Our question: at what biaxial strain in the (0001) plane does the strain normal to the plane of Zr5Al2C3 (R-3m) reach 0.538 %, within 0.070 %? We answer it with PET-MAD-S 1.6 calculations in UPET. Keep in mind that we cannot pick any setting we like. Runs exist for -1, -0.5, +0.5 and +1 % and nothing else.

We begin with a run at +1 %. It returns -0.785 %.

We are too low at the moment. Recall that a crystal that is stretched in a plane usually gets thinner across it. This points us to -0.5 %, which gives 0.260 %.

A linear estimate from the last two runs puts the target near -0.90 %. We take the closest setting we have, -1 %. The result is 0.525 %.

The result lies within the tolerance. The search is over after three runs.